At which biaxial strain in the (001) plane does the density of SnO2 (rutile) come to 7.066 g/cm³, within 0.007 g/cm³? This question is addressed by rigid-ion Morse calculations performed with LAMMPS. Runs are available exclusively at -1.5, -1, -0.5 and 0 %, and no intermediate settings were examined.

Starting at -0.5 %, we obtain 7.018 g/cm³.

The present value is too low. Because stretching a crystal usually lowers its density, the appropriate next setting is -1 %, and this yields 7.066 g/cm³.

As this matches 7.066 g/cm³ within the tolerance, the procedure is complete after two runs.